**Screening of crystals that contain zinc for a chosen value of the formation energy**

I ask which of 11 crystals that contain zinc has a formation energy of -0.2654 eV/atom, within 0.0600 eV/atom, and calculate the formation energy one candidate at a time with PBE in CP2K 2026.2.

The mean atomic mass is already known for every candidate and is listed below.

\begin{tabular}{lrr}
\hline
candidate & structure & mean atomic mass (u) \\
\hline
Zr2TiZn & R-3m & 73.9 \\
ZnWO4 & F-43m & 52.2 \\
ZnCr2S4 & spinel & 42.5 \\
MgZnSn2O6 & Pmc2\_1 & 42.3 \\
MgZn2Cd2O5 & R3m & 46.0 \\
ZnSn4Te4Se & I4mm & 113.0 \\
ZnW6SiSe6 & P-6 & 119.3 \\
Ca2Zn3Si & R-3m & 50.7 \\
Zn2Cd3Te2Se2S & Cm & 91.3 \\
ZnHgSiTe4 & I-4 & 114.9 \\
LuZnTlC2 & P-4m2 & 93.8 \\
\hline
\end{tabular}

In earlier results for crystals that contain zinc, candidates with a higher mean atomic mass mostly showed a higher formation energy. I choose the next candidate accordingly.

1. I begin with MgZn2Cd2O5 and find a formation energy of -1.4316 eV/atom.
2. The result falls short of the target. I therefore choose Zn2Cd3Te2Se2S, whose mean atomic mass is higher at 91.3 u, and obtain -0.5739 eV/atom.
3. The last two results, joined by a straight line, place the target at a mean atomic mass of roughly 107.6 u. I take ZnSn4Te4Se, whose mean atomic mass of 113.0 u is closest, and obtain -0.2573 eV/atom.

This crystal matches the target of -0.2654 eV/atom within the tolerance, so it is the one I was looking for. The search took three runs.